**Which biaxial strain in the (001) plane gives HfTiO4 (I-4m2) the wanted electronic permittivity**

Runs with PBEsol in VASP determine at which biaxial strain in the (001) plane the electronic permittivity of HfTiO4 (I-4m2) equals 5.440, within 0.004. Only the settings -1, 0, +1 and +2 % are available for runs.

Starting at 0 %, the calculation gives 5.412.
To find the direction after a result below the target, we run at +2 % and obtain 5.470.
A straight line through the last two runs reaches the target at about +1.0 %. The nearest available setting is +1 %, which gives 5.441.
This lies within the tolerance of the target, so the search ends here.